The question here is which of 8 crystals that contain aluminium has a Debye temperature of 715.51 K, within 20.00 K. The Debye temperature is calculated with revPBE in GPAW, one candidate at a time.

The following table lists the known mean atomic mass of each candidate.

```
candidate	mean atomic mass (u)
AlSb (wurtzite)	74.37
Al2SbAs (P-4m2)	62.66
Al2SbAs (P3m1)	62.66
GaAlP2 (P3m1)	39.66
VAlFe2 (Heusler)	47.40
GaAlAs2 (P3m1)	61.64
AlN (zinc blende)	20.49
InAlSb2 (P-4m2)	96.33
```

The choice is guided by what earlier results show for crystals that contain aluminium: where the mean atomic mass is higher, the Debye temperature is mostly lower.

For the first candidate, Al2SbAs (P-4m2), the Debye temperature comes out as 324.26 K.

Too low. Moving to a lower mean atomic mass, the search takes AlN, at 20.49 u, which returns 910.34 K.

A linear estimate from the last two results points to a mean atomic mass of about 34.51 u. The closest candidate left is GaAlP2, at 39.66 u. It gives 462.42 K.

No candidate was found. Going by the results collected and the rule used to choose candidates, a crystal that meets the target would have a mean atomic mass between 20.49 u and 39.66 u. None of the candidates still untried falls there. The best result, 910.34 K, belongs to AlN.